This search looked for a band gap of 2.5 eV, within 0.1 eV, among 10 crystals that contain tin. The band gap was computed candidate by candidate with rev-vdW-DF2 in VASP. The calculations used structures relaxed beforehand with HSE06. The table below gives the known mean atomic mass of every candidate.

\begin{tabular}{lrr}
\hline
candidate & structure & mean atomic mass (u) \\
\hline
Ge3Sn3N8 & Imm2 & 49.0 \\
Zn2SiSnO6 & R3 & 37.4 \\
Zn2GeSnO6 & R3 & 41.8 \\
SiGe2Sn3N8 & Cm & 45.8 \\
HfZn2SnO6 & R3 & 52.4 \\
Cd2SnO4 & Pbam & 58.2 \\
SnO2 & rutile & 50.2 \\
TiZn2SnO6 & R3 & 39.3 \\
Si2GeSn3N8 & Cm & 42.6 \\
Si3Sn3N8 & Imm2 & 39.5 \\
\hline
\end{tabular}

Earlier results for crystals that contain tin showed that those with a higher mean atomic mass mostly had a smaller band gap. This trend guided the choice of candidates.

For Si3Sn3N8, the first candidate, the result was 1.7 eV. The result lay below the target. The next candidate, Zn2SiSnO6, had a lower mean atomic mass (37.4 u) and gave 2.5 eV. This was the crystal sought, and the search for 2.5 eV ended after two runs.